**Searching among crystals of two elements for a wanted band gap**

My aim was to find a crystal among 11 crystals of two elements with a band gap of 6.555 eV, allowing a deviation of 0.200 eV. Each candidate was calculated separately with PBEsol0 in VASP. For the geometry of each crystal I used structures relaxed earlier with PBE.

The candidates and their known mean atomic mass are given in the following table.

```json
[
  {"candidate": "BeTe2 (Pa-3)", "mean atomic mass (u)": 88.1},
  {"candidate": "ZrO2 (Pbcn)", "mean atomic mass (u)": 41.1},
  {"candidate": "CaTe2 (Pa-3)", "mean atomic mass (u)": 98.4},
  {"candidate": "K2S (antifluorite)", "mean atomic mass (u)": 36.8},
  {"candidate": "TiO2 (Pnma)", "mean atomic mass (u)": 26.6},
  {"candidate": "InN (wurtzite)", "mean atomic mass (u)": 64.4},
  {"candidate": "TiO2 (Pbcn)", "mean atomic mass (u)": 26.6},
  {"candidate": "HgS (wurtzite)", "mean atomic mass (u)": 116.3},
  {"candidate": "TiO2 (C2/m)", "mean atomic mass (u)": 26.6},
  {"candidate": "ZrO2 (fluorite)", "mean atomic mass (u)": 41.1},
  {"candidate": "AlP (zinc blende)", "mean atomic mass (u)": 29.0}
]
```

For crystals of two elements, earlier results suggest that the band gap is mostly smaller when the mean atomic mass is higher. I used this rule to pick candidates.

The search started with CaTe2, whose band gap turned out to be 3.245 eV. Because the result was too low, I looked for a lower mean atomic mass and chose ZrO2 (Pbcn) at 41.1 u. I got 6.585 eV. This crystal is the one I was looking for, so the search ended there.